Calculations with PBE+D3(BJ) in Quantum ESPRESSO 7.5 are used to find the biaxial strain in its plane at which the effective hole mass of Bi2Te2Se (single layer) comes to 0.58 mₑ, to within 0.01 mₑ. The underlying structures are those obtained from an earlier relaxation with PBE. Calculations are available only at 0, +1, +2 and +3 %.

The first run, at 0 %, gives 0.52 mₑ. A value that is too low at the very edge of the range leaves only one direction open. Accordingly, +1 % is tried next, with a result of 0.54 mₑ. The last two results, joined by a straight line, point to about +3.0 %. The nearest available setting is used, at +3 %, and gives 0.61 mₑ. A straight line through the two most recent results suggests the target near +2.1 %. The closest available setting is at +2 %, and there the value is 0.58 mₑ. This lies within the tolerance, and no further runs are required.